The search determines the strain along [11-20] under uniaxial stress at which the transverse strain of SiGe2Sn (P3m1) reaches 0.71 % to within 0.07 %, using LDA calculations in GPAW. The computed data cover only the settings -3, -1.5, +1.5 and +3 %.

Run one, at +1.5 %, gives −0.34 %. It is known that a crystal that is stretched in one direction usually shrinks across it. As the value obtained so far is too low, −1.5 % is chosen next and yields 0.34 %.

A straight line through the last two runs reaches the target at about −3.1 %, and the nearest available setting, −3 %, gives 0.68 %. As this lies within the tolerance, no further runs are needed. The search took three runs.